The aim is to find which of 9 crystals of four elements has a longitudinal speed of sound of 5.64 km/s, to within 0.10 km/s. The longitudinal speed of sound is calculated with PET-OMat-S in UPET, one candidate at a time. The table below gives the known mean atomic mass of each candidate.

```
candidate    structure  mean atomic mass (u)
Ti2CoRuSi8        P2/m                  40.0
TaCrAlC         P6_3mc                  68.0
Al3CuAs2Te2      P-4m2                  68.7
ZrGeSnC           P3m1                  73.6
Al2CuAsS2        I-4m2                  42.8
Rb4MoSeS3          R3m                  68.1
Y4MgScIr2         R-3m                 101.2
MgMnW2O8           P-1                  47.9
Mn8Co4Si3Ge      P-43m                  52.0
```

In earlier results for crystals of four elements, a lower longitudinal speed of sound was mostly found where the mean atomic mass was higher. This relation, limited to crystals of four elements, is used to select candidates. For Rb4MoSeS3, the first candidate, the longitudinal speed of sound comes out at 2.64 km/s. That falls short, so the next candidate is Ti2CoRuSi8, with a lower mean atomic mass of 40.0 u. The calculation gives 6.98 km/s. A straight line through the last two results puts the target at a mean atomic mass of about 48.7 u. Of the candidates left, MgMnW2O8 comes closest (47.9 u), and it gives 5.61 km/s. The search therefore ends here, after three runs, with this crystal as the answer.